## Search of crystals that contain tantalum for a target maximum zone-centre phonon frequency without LO shift

Candidates: 9 crystals that contain tantalum. The maximum zone-centre phonon frequency without LO shift of each is calculated in turn with PBEsol in the unnamed code until one reaches 717.2 cm⁻¹ within 20.0 cm⁻¹.

Volume per atom for each candidate, from earlier calculations:

```
candidate  structure  volume per atom (Å³)
TaNbC2          Pmma                10.955
ZrTaCu          I4mm                16.910
Mg2TaPt3      P4/mmm                15.560
Zr2Ta2VN5      P-6m2                10.725
TaNbP2           P-6                17.630
Ta2VN3         P-62m                10.663
TaIrWMo        F-43m                15.618
TaMoN2      P6_3/mmc                10.229
TaWAs2          Pmm2                16.430
```

Guide for crystals that contain tantalum: a larger volume per atom mostly means a lower maximum zone-centre phonon frequency without LO shift, according to earlier results.

Candidate 1: TaIrWMo. Result: 215.5 cm⁻¹. To raise the value, a crystal with a smaller volume per atom is taken: Ta2VN3, at 10.663 Å³. Its result is 714.5 cm⁻¹. This crystal is the one sought. The search is complete.